Task: find which of 14 crystals of space group Imm2 has a bulk modulus of 70.3 GPa, within 5.0 GPa. The bulk modulus is calculated for one candidate at a time with PBE in VASP. Starting point: formation energy per candidate, from earlier calculations.

| candidate | formation energy (eV/atom) |
|---|---|
| GaIn2Sb2As | -0.1510 |
| Al3SbAs2 | -0.3606 |
| Ga5Sb4As | -0.1878 |
| Al2InSb3 | -0.1490 |
| MgZn4Te4Se | -0.5706 |
| Cd3Te2Se | -0.5061 |
| Ga2In3As2P3 | -0.2683 |
| In3AsP2 | -0.2325 |
| Ga3SbP2 | -0.2910 |
| GaIn4As5 | -0.2533 |
| Al4GaAs2P3 | -0.5317 |
| TiMoP2 | -0.9305 |
| ScAlGaN3 | -0.9652 |
| Ga2InP3 | -0.3454 |

The choice of candidates follows a trend seen earlier for crystals of space group Imm2. Where the formation energy is higher, the bulk modulus is mostly lower.

Run 1: Ga2In3As2P3, 59.7 GPa.

Below target. The next candidate, Ga2InP3, has a lower formation energy of -0.3454 eV/atom and returns 69.8 GPa.

This crystal meets the target, and no further candidates need to be checked.